Finding the pressure that gives Zr2Ni (I4/mcm) a chosen Drude plasma energy

For Zr2Ni (I4/mcm), we look for the pressure that gives a Drude plasma energy of 3.525 eV, to within 0.010 eV. Each run is a PBEsol calculation in the unnamed plane-wave code. Only the settings 0, 1.5, 3 and 6 GPa are open to calculation, and no values in between can be tried.

The search opens with a run at 0 GPa, which gives 3.447 eV.

Starting at an end of the range gave a value that was too low. That leaves a single direction to search in, and the next choice is 3 GPa. It yields 3.581 eV.

By a straight-line estimate from the two latest runs, we need about 1.7 GPa. The closest setting is 1.5 GPa, which gives 3.526 eV.

The search is finished, since this value is close enough to 3.525 eV. It took three runs.